To find out at which biaxial strain in the (010) plane the minimum direct gap of ZnBeTeSe (Pmm2) equals 1.21 eV within 0.02 eV, a series of AM05 runs was made in Quantum ESPRESSO. The structures used here come from an earlier relaxation with r2SCAN. Runs exist for -3, -2, -1 and 0 % and for no other settings.

We start at -3 %, which gives 1.05 eV.

At the end of the range, the first run gave a value that is too low. That leaves settings on one side only. Next is -1 %, which gives 1.34 eV.

The last two points, joined by a straight line, hit the target at about -1.9 %. At -2 %, the nearest setting on offer, the result is 1.21 eV.

It is within the tolerance, so the search is done after three runs.